A crystal with a degree of spin polarisation near the Fermi level of 65 %, to within 4 %, is to be found among 15 crystals of four elements. Each candidate is calculated in turn with PW91 in GPAW. Prior to these calculations, all structures were relaxed with PBEsol. The candidates are listed below together with their known mean atomic mass.

| candidate | mean atomic mass (u) |
|---|---|
| Mn6GeSnC2 (P4/mmm) | 54.50 |
| Fe2Ni2Pd3Pt (Pmm2) | 92.93 |
| ZnCd2CuO4 (P3m1) | 52.22 |
| CrFeIr4Ge2 (R-3m) | 127.75 |
| Rb2HgMoF6 (Fm-3m) | 58.15 |
| TaCo4Ir2W (Amm2) | 123.12 |
| MnMoB2O6 (R-3) | 26.85 |
| CaMn2AsP (I4mm) | 51.17 |
| MnZnCd2O4 (P3m1) | 51.14 |
| MnFePdSi (F-43m) | 61.32 |
| Co2Ni3PdRu2 (Pmm2) | 75.31 |
| Fe2Co2Ni3Pd (Pmm2) | 64.01 |
| CrCuTeSe (P3m1) | 80.53 |
| La2MnNiS6 (Fm-3m) | 58.38 |
| VAlSe2O2 (Cmmm) | 44.64 |

The choice was guided by earlier results for crystals of four elements, in which the degree of spin polarisation near the Fermi level is mostly lower where the mean atomic mass is higher.

First, MnMoB2O6 is calculated, giving a degree of spin polarisation near the Fermi level of 100 %. A crystal with a higher mean atomic mass is required, as the last value is too high. La2MnNiS6, whose mean atomic mass is 58.38 u, yields 15 %. The straight line through the two latest results indicates a mean atomic mass of about 39.83 u. Among those left, VAlSe2O2, at 44.64 u, is nearest. It yields 67 %. The target 65 % is thereby met, so this crystal was taken as the one looked for.